Using VASP with r2SCAN, I searched for the thickness of a film with (100) faces at which the mean nearest-neighbour distance of CsAuBr3 (I4/mmm) comes to 2.742 Å, within 0.002 Å. The settings we could run are 3.8, 7.6, 11.5 and 15.3 Å. Nothing in between was computed.

The first calculation, at 7.6 Å, gives 2.719 Å. Below target. To see which way to go, the next run is at 3.8 Å, with 2.695 Å. Moving away from the target means turning back. At 11.5 Å the result is 2.732 Å. Still short of the target in the right direction, so I continued to 15.3 Å and got 2.741 Å. That is within the tolerance, so the search stops here.